Finding the biaxial strain in the (001) plane that gives ZrHf3C2N2 (I4/mmm) a target volume per atom

We determine the biaxial strain in the (001) plane at which ZrHf3C2N2 (I4/mmm) has a volume per atom of 11.61 Å³. The tolerance is 0.02 Å³. Calculations use PBEsol as implemented in VASP. Calculations are available only at -2.25, -1.5, -0.75 and 0 %.

We start at 0 %. This gives 11.89 Å³.

The current result is too high. It is known that stretching a crystal usually gives it more volume. This points to −0.75 %, which yields 11.74 Å³.

A straight line through the last two runs reaches the target near −1.40 %. The nearest available setting is −1.5 %. It gives 11.60 Å³.

The target, 11.61 Å³, is thus met within the tolerance. In total the search took three runs.